Selection among crystals of two elements by density

Candidates: 14 crystals of two elements. The density of each is calculated in turn with PBE+D3(BJ) in the unnamed code until one reaches 3.301 g/cm³ within 0.200 g/cm³.

Each candidate's mean atomic mass is available in advance, as listed:

```json
[
  {"candidate": "SnSe", "structure": "Pnma", "mean atomic mass (u)": 98.8},
  {"candidate": "HfS2", "structure": "CdI2 type", "mean atomic mass (u)": 80.9},
  {"candidate": "Ge3N4", "structure": "P6_3/m", "mean atomic mass (u)": 39.1},
  {"candidate": "KCl", "structure": "rock salt", "mean atomic mass (u)": 37.3},
  {"candidate": "GaS", "structure": "P6_3/mmc", "mean atomic mass (u)": 50.9},
  {"candidate": "MgF2", "structure": "rutile", "mean atomic mass (u)": 20.8},
  {"candidate": "NaI", "structure": "I4_1/amd", "mean atomic mass (u)": 74.9},
  {"candidate": "TiO2", "structure": "P4_2/mnm", "mean atomic mass (u)": 26.6},
  {"candidate": "AlAs", "structure": "zinc blende", "mean atomic mass (u)": 51.0},
  {"candidate": "Ge3S4", "structure": "P-3m1", "mean atomic mass (u)": 49.4},
  {"candidate": "PbS", "structure": "P4/nmm", "mean atomic mass (u)": 119.6},
  {"candidate": "SiC", "structure": "wurtzite", "mean atomic mass (u)": 20.0},
  {"candidate": "PtC2", "structure": "R-3m", "mean atomic mass (u)": 73.0},
  {"candidate": "GaSb", "structure": "rock salt", "mean atomic mass (u)": 95.7}
]
```

Among crystals of two elements, mean atomic mass and density mostly rise together in earlier results: a higher mean atomic mass goes with a higher density. The search uses this.

The search starts with GaSb, which gives 6.832 g/cm³. Since the value exceeds the target, AlAs is chosen next for its lower mean atomic mass of 51.0 u. Result: 3.724 g/cm³. A straight line through the last two results places the target at a mean atomic mass of about 44.9 u. Of the remaining candidates, Ge3S4 is nearest, at 49.4 u, and gives 3.628 g/cm³. The result is above the target, so the next candidate has a lower mean atomic mass: Ge3N4, at 39.1 u. It gives 5.190 g/cm³. Contrary to expectation, the result for Ge3N4 moved away from the target. This shows that the mean atomic mass does not account for everything. The search continues from here. Since the value exceeds the target, SiC is chosen next for its lower mean atomic mass of 20.0 u. Result: 3.238 g/cm³. The target of 3.301 g/cm³ is met by this crystal, and the search stops here.